Target density for Cu4BiAs3S4 (Pm): a scan over biaxial strain in the (001) plane

This search looks for the biaxial strain in the (001) plane that brings the density of Cu4BiAs3S4 (Pm) to 5.317 g/cm³. A deviation of up to 0.008 g/cm³ is accepted. All runs use SevenNet-l3i5 in SevenNet. The set of possible settings was limited to -1.6, -0.8, 0, +0.8 and +1.6 %.

Run one is at 0 %, with a result of 5.401 g/cm³. The value obtained so far is too high. Since stretching a crystal usually lowers its density, the search moves to +0.8 %. This run gives 5.363 g/cm³.

By a linear estimate, the target lies at roughly +1.77 %. The run is made at +1.6 %, the nearest available setting. It returns 5.323 g/cm³. The result falls within the tolerance. In total, the search took three runs.

The table below lists all runs described above, in the order in which they were made.

```
strain (%)	density (g/cm³)
0	5.401
0.8	5.363
1.6	5.323
```